Here we search for the biaxial strain in the (0001) plane at which the maximum atomic spin moment of CrWN2 (P-6m2) equals 0.050 μB to within 0.030 μB, using PBEsol in VASP 6.6.1. The settings we can compute are limited to -1.5, -1, -0.5 and 0 %.

At −1.5 %, the first run gives 0.000 μB.

A first run at the outermost setting gave a value that was too low. The only way to go from there is toward the other end, so we tried −0.5 % next and got 0.246 μB.

Since the target falls between the runs at −1.5 % and −0.5 %, the next run is at −1 %, in between. That gives 0.129 μB.

Between −1.5 % and −1 % the result crosses the target of 0.050 μB, but there is no setting between them to try, and neither result is within the tolerance. The best we have is −1.5 %, at 0.000 μB. A linear estimate puts the crossing near −1.31 %.